We search for the share of Mg replaced by Ti that brings the Debye temperature of MgB2 (P6/mmm) to 1116 K within 10 K, using PBEsol in VASP. The setup permits calculations at 0, 25, 50, 75 and 100 % and at no other settings.

Starting at 75 %, the result is 1206 K.

That is too high, and one run does not show which way to go, so the second run uses 25 %. It gives 1088 K.

Since the results at 25 % and 75 % bracket the target, we try 50 %, which lies in between, and get 1153 K.

This search ends without a qualifying setting. The neighbouring settings 25 % and 50 % bracket the target of 1116 K, and neither falls within the tolerance. The closest result belongs to 25 %, at 1088 K. Linear interpolation between the two results gives about 36 % for the target.

The runs described above appear below in chronological order.

| share replaced (%) | elastic Debye temperature (K) |
|---|---|
| 75 | 1206 |
| 25 | 1088 |
| 50 | 1153 |